This search aimed to find the strain along [0001] under uniaxial stress that brings the volume per atom of Ga2In2AsP3 (R3m) to 23.974 Å³, within 0.040 Å³. All runs used r2SCAN in VASP 6.6.1. Runs were only possible at -3, -1.5, 0, +1.5 and +3 %.

The search began at 0 %. The result was 23.577 Å³. Because stretching a crystal usually gives it more volume and the last result was too low, the next setting followed directly: +3 %. Its run gave 23.997 Å³. The run at +3 % gave 23.997 Å³, which met the target of 23.974 Å³. The search took two runs. An interpolation between the runs gave about +2.84 % as the setting for exactly 23.974 Å³.